**ZnCdSi2As4 (I-4): finding the biaxial strain in the (100) plane that gives the wanted minimum direct gap**

The question here is which biaxial strain in the (100) plane brings the minimum direct gap of ZnCdSi2As4 (I-4) to 0.896 eV, within 0.030 eV. I ran TPSS in VASP to find it. The crystal structures were relaxed beforehand with HSE06, not with the method used here. The available runs cover -1, 0, +1 and +2 % and nothing in between.

The first run, at +1 %, gives 0.952 eV. The value is too high. With a single run I cannot tell the direction, so I make a second run at 0 %, which gives 1.007 eV. A linear estimate gives about +2.0 %. The nearest available setting is +2 %, and there the value is 0.826 eV. I found no setting that works. +1 % and +2 % are neighbouring settings, and the target of 0.896 eV lies between their results, but neither result is within the tolerance. The closer one is +1 %, at 0.952 eV. A straight line between the two results reaches the target at about +1.4 %.

I list the runs below in the same order as I carried them out.

<table>
<tr><th>strain (%)</th><th>minimum direct gap (eV)</th></tr>
<tr><td>1</td><td>0.952</td></tr>
<tr><td>0</td><td>1.007</td></tr>
<tr><td>2</td><td>0.826</td></tr>
</table>